The task is to find the biaxial strain in the (0001) plane at which K2NaCl3 (P-3m1) has a minimum direct gap of 5.907 eV, within 0.004 eV, using r2SCAN calculations in GPAW 26.7.0. The structures themselves come from an earlier relaxation with PBEsol. Not every setting is open to calculation. Runs can be carried out at -1.5, -0.75, 0, +0.75 and +1.5 % only.

Starting at 0 %, the calculation gives 5.844 eV. The value is below the target. With a single point the direction is unclear, so the next run is at +1.5 %, giving 5.745 eV. A linear estimate puts the target at about -0.95 %. With -0.75 % as the closest available setting, the calculation returns 5.893 eV. That was a move in the right direction, only too short. A run further on, at -1.5 %, yields 5.904 eV. This lands close enough to the target of 5.907 eV, and the search stops there.